Matching the density of TiCu4S4 (I-42m) to a target by changing the pressure

Calculations with LDA in SIESTA 5.4.2 are used to find at which pressure the density of TiCu4S4 (I-42m) comes to 5.57 g/cm³, within 0.04 g/cm³. The available settings are 0, 5, 10 and 20 GPa. No other settings can be run.

At 0 GPa, the first run gives 4.84 g/cm³.

The last result is too low, and pressure raises the density. The next setting is 5 GPa. It yields 5.07 g/cm³.

A linear estimate from the last two runs puts the target near 15.9 GPa. We run at 20 GPa, the closest setting, and get 5.58 g/cm³.

The target is met within the tolerance, and the search is complete.